Take 13 crystals that contain nitrogen. We're looking for a maximum zone-centre phonon frequency without LO shift of 1139 cm⁻¹, to within 20 cm⁻¹. We compute one candidate at a time, with PET-OMAD-S in UPET 0.3.1. Earlier calculations gave the mean nearest-neighbour distance for every candidate. The table lists them.

```
candidate	structure	mean nearest-neighbour distance (Å)
HfRuN2	P-6m2	2.1915
Sc5AlN6	C2/m	2.1752
Ti2VCN2	P3m1	2.0717
AlGaPN	P-6m2	2.2281
Hf4Ti2CN5	P-3m1	2.1985
InBN2	P3m1	1.7055
AlGaAsN	P-6m2	2.2959
ZrTiMo4N6	P-3m1	2.1511
VRuN	P4/nmm	2.0082
Sr3BiN	Pm-3m	2.7990
Ti2Ta2CN	P3m1	2.1207
GaIn2N3	Imm2	2.0208
Nb2PNO	P2/m	2.1585
```

Here is a useful trend. Among crystals that contain nitrogen, when the mean nearest-neighbour distance is larger, the maximum zone-centre phonon frequency without LO shift is mostly lower. Earlier results show this. We follow it.

1. Start with GaIn2N3. It comes out at 608 cm⁻¹.
2. Below target. Next is InBN2, whose mean nearest-neighbour distance is smaller, at 1.7055 Å. We get 1132 cm⁻¹.

This crystal fits. The search ends here.